Search over biaxial strain in the (0001) plane for a target mean nearest-neighbour distance in Si4Ge (R-3m)

This report covers a search for the biaxial strain in the (0001) plane that gives Si4Ge (R-3m) a mean nearest-neighbour distance of 2.3671 Å within 0.0007 Å, based on PBE calculations in VASP. The available settings are limited to -1.5, -1, -0.5 and 0 %, and no runs are possible in between.

At 0 %, the first calculation yields 2.3751 Å. The result so far is too high, and stretching a crystal usually moves its atoms apart. On that basis the search continues with -1 %, which returns 2.3674 Å. This agrees with the target within tolerance, which ends the search.